Searching crystals that contain iridium for a target density of states near the Fermi level

Here, 12 crystals that contain iridium are candidates. One of them should have a density of states near the Fermi level of 0.27 states/eV per atom, within 0.03 states/eV per atom. The candidates are calculated one by one with LDA, using GPAW 26.7.0. Known values of mean atomic mass are given for all candidates in the following table.

```
candidate            mean atomic mass (u)
Al3CoNiIr (P3m1)                    65.13
HfIr (P4/mmm)                      185.36
Al3NiPtIr (P4mm)                    87.82
IrMo (WC type)                     144.09
SrIr2 (cubic Laves)                157.35
Al6CuIr (P-6m2)                     52.21
Ir2Ru (Amm2)                       161.84
CoNiIrSi6 (Imm2)                    53.15
NbRhIr2 (P4/mmm)                   145.06
NbAlIr2 (P4/mmm)                   126.08
TaIr3 (Cu3Au type)                 189.40
Pt3IrMo4 (Pmm2)                    145.16
```

Earlier results are available for crystals that contain iridium. They show that those with a higher mean atomic mass mostly have a higher density of states near the Fermi level, and the candidates are chosen accordingly.

1. The first candidate is SrIr2. Its density of states near the Fermi level comes out as 1.01 states/eV per atom.
2. This is too high. So a crystal with a lower mean atomic mass is taken next: CoNiIrSi6, with 53.15 u. It gives 0.26 states/eV per atom.

This is the crystal that was looked for, and the search ends.